The question addressed here is which share of La replaced by Pb gives LaS (rock salt) a density of 5.79 g/cm³, to within 0.10 g/cm³. Runs are carried out with PET-OMAD-S in UPET. Runs may be carried out at 0, 25, 50, 75 and 100 %, and at no other settings.

Starting at 25 % yields 6.28 g/cm³.

This is above the target, and a single run does not show which way to move, so a second run is made at 50 %. It gives 6.78 g/cm³.

A straight line through the last two runs reaches the target at about 0 %. The nearest available setting is 0 %, which gives 5.75 g/cm³.

This is within tolerance of the target, so the search ends here.